The question was which of 11 crystals of space group Pmm2 that contain tin had a mean nearest-neighbour distance of 2.45 Å, within 0.02 Å. The mean nearest-neighbour distance was calculated for one candidate at a time with PBE in GPAW.

The search made use of the mean atomic mass, known for every candidate, as listed in the following table.

```
candidate  mean atomic mass (u)
Ge2SnPb                   117.8
AuSn2BiO6                  73.9
Si11Sn                     35.6
CaSn2PbO6                  58.1
SiSnPbC                    91.5
InAg5Sn2                  111.4
Si3Sn4C                    71.4
NiCuAgSn                   87.2
CdSnSeS                    85.5
Si3Ge4Sn                   61.7
Ba2TiSnO6                  53.7
```

Among crystals of space group Pmm2 that contain tin, earlier results had shown that a higher mean atomic mass was mostly accompanied by a larger mean nearest-neighbour distance. I used this to choose the next candidate. Starting with Ge2SnPb, the mean nearest-neighbour distance was found to be 2.66 Å. This was too high, so a crystal with a lower mean atomic mass was tried next: InAg5Sn2, with a mean atomic mass of 111.4 u. It gave 2.99 Å. The result for InAg5Sn2 moved away from the target, against the rule of thumb, which showed that the mean atomic mass was not all that mattered. The search was continued. Since the result was too high, the next candidate was chosen with a lower mean atomic mass. This was Si3Ge4Sn (61.7 u), which gave 2.46 Å. This crystal therefore matched the target of 2.45 Å, and the search was complete after three runs.